The goal is to find the pressure at which the maximum atomic spin moment for Mn3CoSi4 (R3) comes to 0.592 μB, within 0.006 μB. I ran PBEsol calculations in VASP 6.6.1 at several settings. Structural relaxation was done separately, with PBE, before any of these values were calculated. Keep in mind that runs are only possible at 0, 2, 4 and 8 GPa, so the answer has to be one of those settings.

At 0 GPa, the first calculation comes out at 0.618 μB.

Since the first run used an extreme setting and its value was too high, the search can only move one way from there. The next run, with 4 GPa, gave 0.561 μB.

The linear estimate from the last two runs is about 1.8 GPa. I used the nearest available setting, 2 GPa, and got 0.590 μB.

Good enough, as it's inside the tolerance, and the search ends there.